To find the shear strain between [001] and [100] that brings the minimum direct gap of Si3Ge (Pmc2_1) to 0.92 eV (within 0.01 eV), a series of HSE06 calculations was run in VASP. The crystal structures had been relaxed with r2SCAN before these calculations. Only the following settings can be checked: 0, +2.25, +4.5 and +6.75 %.

Starting at +6.75 % yields 0.84 eV. Too low at the extreme setting means every candidate left lies on one side of it. The next run uses +4.5 % and returns 0.92 eV. That is within tolerance of the target, so the search stops here.